**Search over share of P replaced by As for a target mean nearest-neighbour distance in LiZnP (half-Heusler)**

For LiZnP (half-Heusler), we vary the share of P replaced by As until the mean nearest-neighbour distance matches 2.59 Å within 0.01 Å. All runs use MACE-MPA-0 in MACE. The available settings are limited to 0, 25, 50, 75 and 100 %.

A first run at 75 % gives a value of 2.54 Å. The result lies below the target, so we probe 100 % to see which way the value moves. This run gives 2.59 Å. This satisfies the tolerance, and the search concludes.